A shear modulus of 54 GPa, within 5 GPa, is wanted from one of 11 crystals of space group I4/mmm. Calculations with PET-MAD-S 1.6 in UPET 0.3.1 test the candidates one after another. From earlier calculations, the candidates have these volumes per atom:

| candidate | volume per atom (Å³) |
|---|---|
| Sn5Te4S | 31.10 |
| Ta3Nb2 | 18.18 |
| Rb4SrMgZn2F12 | 15.28 |
| Al4CuW | 17.59 |
| Li3AuBr4 | 22.13 |
| Sc3GaN4 | 10.92 |
| Sc3InN4 | 11.66 |
| Rh2IrSn | 15.12 |
| V3Pd2 | 13.91 |
| Ba2HfSe4 | 31.13 |
| Sc3AlN4 | 10.62 |

For crystals of space group I4/mmm, earlier results show that a larger volume per atom mostly goes with a lower shear modulus. This guides the choice. The first calculation, for Ta3Nb2, gives a shear modulus of 25 GPa. This lies below the target. We move to a smaller volume per atom and pick V3Pd2 (13.91 Å³). It gives 54 GPa. This crystal fits. No further candidate is needed.